Finding the share of Se replaced by Te that gives HfSn2Se6 (single layer) a specified density of states near the Fermi level

The task is to find the share of Se replaced by Te at which the density of states near the Fermi level of HfSn2Se6 (single layer) reaches 0.34 states/eV per atom, within 0.01 states/eV per atom. This is answered by calculations with PBEsol in VASP. Runs are possible at 16.7, 50, 83.3 and 100 %, and at no intermediate or other setting.

A first run is made at 100 %. It gives 0.39 states/eV per atom. The first run, at the extreme setting, gave a value that was too high, which leaves only one direction open. The run at 83.3 % comes next and yields 0.34 states/eV per atom. The target is thus met within the tolerance, and the search concludes after two runs.